The aim is to find, among 14 crystals of three elements, one with an effective hole mass of 1.025 mₑ within 0.100 mₑ. Candidates are calculated one after the other with PBEsol in CP2K 2026.2. Structural relaxation was done separately, with LDA, before these calculations.

For each candidate, the band gap from earlier calculations is given in the table.

```json
[
  {"candidate": "Al3Sb2As", "structure": "Imm2", "band gap (eV)": 0.92},
  {"candidate": "Ba3Sn2As4", "structure": "P2_1/c", "band gap (eV)": 0.58},
  {"candidate": "Si2GeN4", "structure": "Pm", "band gap (eV)": 3.94},
  {"candidate": "Ta3SbO10", "structure": "Pmm2", "band gap (eV)": 1.29},
  {"candidate": "SiGeO4", "structure": "P2_1", "band gap (eV)": 4.22},
  {"candidate": "AlGaO3", "structure": "C2/m", "band gap (eV)": 3.25},
  {"candidate": "Sr2CaF6", "structure": "P-3m1", "band gap (eV)": 7.03},
  {"candidate": "MgZnSe2", "structure": "P6_3mc", "band gap (eV)": 1.56},
  {"candidate": "Ge5Te4S", "structure": "Cm", "band gap (eV)": 0.34},
  {"candidate": "MgZn2S3", "structure": "Cc", "band gap (eV)": 2.46},
  {"candidate": "ScNbO4", "structure": "P-4m2", "band gap (eV)": 1.76},
  {"candidate": "Ta3NbO10", "structure": "Pm", "band gap (eV)": 1.91},
  {"candidate": "ZrGeO4", "structure": "Pmmn", "band gap (eV)": 1.35},
  {"candidate": "ScAlO3", "structure": "C2/m", "band gap (eV)": 3.98}
]
```

Among crystals of three elements, a larger band gap has mostly gone with a larger effective hole mass in earlier results, and the search uses this as a guide.

For the first candidate, Ta3NbO10, the effective hole mass comes out as 1.899 mₑ. Above the target, the search moves to a smaller band gap and takes Ba3Sn2As4 (0.58 eV). This gives 1.070 mₑ. This crystal satisfies the tolerance and is the one looked for, and the search concludes after two runs.